Search across 11 crystals that contain nickel. Target density: 13.1 g/cm³ ± 0.3 g/cm³. Each candidate is run with PBE in VASP 6.6.1. Mean atomic mass is already known for all candidates:

| candidate | structure | mean atomic mass (u) |
|---|---|---|
| Co3Ni3Ru2 | P-4m2 | 69 |
| Cs2Ni2I3Cl3 | Cm | 87 |
| Co2Ni2SiGe3 | Pm | 60 |
| Co8Ni3Ir3 | P3m1 | 87 |
| Ni9PtRu2 | P4/mmm | 77 |
| Al4NiPt2Ru | Pmmm | 82 |
| MnNi9Pt2 | Cmmm | 81 |
| HfNiSi2 | Pmn2_1 | 73 |
| CoNi3Si2 | P-3m1 | 49 |
| Ni2PdPt | I4/mmm | 105 |
| Li3Mg2In2Ni | P-4m2 | 45 |

Guide for the selection: in earlier results for crystals that contain nickel, mean atomic masses and densities mostly rise together. Run 1, Ni9PtRu2: 10.7 g/cm³. The result is below target, so Cs2Ni2I3Cl3, with a higher mean atomic mass of 87 u, is next. It gives 4.1 g/cm³. Against expectation, Cs2Ni2I3Cl3 lands further from the target. So mean atomic mass is not the only factor. Result too low. Next candidate Ni2PdPt, mean atomic mass 105 u, higher than before. Result 13.1 g/cm³. This crystal is the one the search was looking for.